**Finding a crystal with a given minimum direct gap among crystals of space group Cm**

The aim is to find which of 11 crystals of space group Cm has a minimum direct gap of 3.3 eV, within 0.1 eV. The minimum direct gap is calculated with HSE06@PBE in GPAW, one candidate at a time. Before these calculations, all structures were relaxed with PBE.

The mean atomic mass of each candidate is known beforehand and appears in the table below.

| candidate | mean atomic mass (u) |
|---|---|
| Zn2Cd4Te3Se3 | 100.01 |
| YAlGa4N6 | 39.90 |
| YGaN2 | 46.66 |
| YGa2InN4 | 49.90 |
| ZnCd3Se4 | 89.81 |
| Al2Ga2As3P | 56.14 |
| GeSnTe2 | 111.63 |
| Mg3Zn5O8 | 32.99 |
| GaIn3P4 | 67.26 |
| BiSb3Te4Se2 | 124.26 |
| RbKAu6S4 | 119.55 |

Among crystals of space group Cm, a higher mean atomic mass has mostly gone together with a smaller minimum direct gap in earlier results, and the search uses this as a guide.

We begin with Al2Ga2As3P, for which the calculation gives 1.6 eV. The value is below the target. The next candidate therefore has a lower mean atomic mass: Mg3Zn5O8, at 32.99 u, gives 3.4 eV. Its result matches the target of 3.3 eV within the tolerance, so the search stops after two runs with this crystal.